# Control of the lattice parameter b of TaNbCo5Ru (Pmm2) by way of the pressure

The aim is to find the pressure at which TaNbCo5Ru (Pmm2) has a lattice parameter b of 3.6112 Å, to within 0.0020 Å. Each run uses PBEsol in VASP. Calculations are available only at 0, 2.5, 5 and 7.5 GPa.

Starting at 0 GPa, the calculation returns 3.6340 Å. So far the result is too high. It is known that pressure usually shortens the lattice parameters. The search therefore moves to 5 GPa, which gives 3.6116 Å. The search ends here, after two runs. The result is within the tolerance.